**Matching a required maximum gap near the Fermi level within a set of gallium-doped crystals**

A maximum gap near the Fermi level of 3.14 eV, with a tolerance of 0.09 eV, is to be found among 8 gallium-doped crystals. Each candidate is calculated separately with PBE in Quantum ESPRESSO.

Values of change in volume per atom known from earlier calculations are listed below for each candidate:

```
candidate  crystal structure                      defect  change in volume (%)
HfGeO4                  Cmmm  Ga-doped, cell of 24 atoms                  1.25
SiGeN2O                   Cm  Ga-doped, cell of 30 atoms                  3.27
CuAgHgI4                P222  Ga-doped, cell of 28 atoms                 -0.01
ZnCdTe2                P-4m2  Ga-doped, cell of 32 atoms                  0.08
ZrMnO3                   R3c  Ga-doped, cell of 40 atoms                 -0.44
MgZn4O5                   Cm  Ga-doped, cell of 30 atoms                  0.75
HfTiGe2O8              I-4m2  Ga-doped, cell of 24 atoms                  1.00
In2CdO4               spinel  Ga-doped, cell of 28 atoms                 -1.57
```

The choice was guided by a trend seen in earlier results for gallium-doped crystals: a larger change in volume per atom mostly comes with a larger maximum gap near the Fermi level.

The first candidate is Ga-doped ZnCdTe2, for which a maximum gap near the Fermi level of 0.52 eV is obtained. As the result is below the target, Ga-doped SiGeN2O was chosen next for its larger change in volume per atom (3.27 %). This gives 3.11 eV. This crystal meets the tolerance and is the one that was looked for.